This memo records a search for the strain along [001] under uniaxial stress at which AlGa2SbAs2 (Cm) has a minimum direct gap of 0.36 eV, within 0.01 eV, using PBEsol in GPAW. Before these calculations, all structures had been relaxed with PBE. Only the settings -2.25, -1.5, -0.75 and 0 % can be run.

The search starts at 0 %, which gives 0.32 eV. First run at an extreme setting: value too low. Remaining settings are all on one side. Next run: -0.75 %, result 0.36 eV. This is within tolerance of the target, and the search ends.